I want to find the share of I replaced by F at which the band gap of RbI (rock salt) reaches 5.07 eV, within 0.06 eV, using HSE06@PBE calculations in GPAW 26.7.0. Before these runs, the structures were relaxed with PBEsol. For this, I am restricted to runs at 0, 25, 50, 75 and 100 %.

I started at 100 % and got 7.79 eV. My starting point was already at the end of the range, and the result there was too high. That leaves only one direction to go, so the next run was 50 %, which gave 5.20 eV. The last step went the right way but not far enough, so I went further, to 25 %. It gives 5.06 eV. Close enough to 5.07 eV. Search done. Exactly 5.07 eV would come at about 26.8 %, interpolating between runs.